Which of the films with (11-20) faces has the ionisation energy we want

The question is which of 11 films with (11-20) faces has an ionisation energy of 5.1 eV, within 0.1 eV. I calculated the ionisation energy for one candidate at a time, with LDA in GPAW.

I looked up the band gap for each candidate in earlier calculations. The table below lists them.

```
candidate          crystal structure             film  band gap (eV)
Zn2AsBr(11-20)                   R3m            4.0 Å           2.31
Ge3C(11-20)                     P3m1            8.9 Å           0.22
SiGe3(11-20)                     R3m  5.9 Å, H-capped           1.33
MgZn3O4(11-20)                  P3m1            6.4 Å           1.80
GaAlAs2(11-20)                   R3m            8.0 Å           0.98
Ga2InSbAs2(11-20)               P3m1            4.2 Å           1.36
AlP(11-20)                  wurtzite            9.6 Å           1.81
InAs(11-20)                 wurtzite            8.5 Å           1.06
NaLuS2(11-20)                   R-3m            3.8 Å           2.94
CsICl2(11-20)                   R-3m           12.0 Å           2.02
CaBe2As2(11-20)                P-3m1           11.4 Å           0.98
```

For films with (11-20) faces, earlier results link the two properties. Those with a larger band gap mostly have a higher ionisation energy. I picked candidates on that basis.

The search began with CaBe2As2(11-20). That gives 4.1 eV.

That is too low. So the next candidate has a larger band gap: CsICl2(11-20), at 2.02 eV. It gives 5.9 eV.

From the last two runs, a linear estimate gives a band gap of roughly 1.56 eV. Ga2InSbAs2(11-20) has 1.36 eV, the nearest of those left. The result is 5.1 eV.

That settles it, after three runs in total.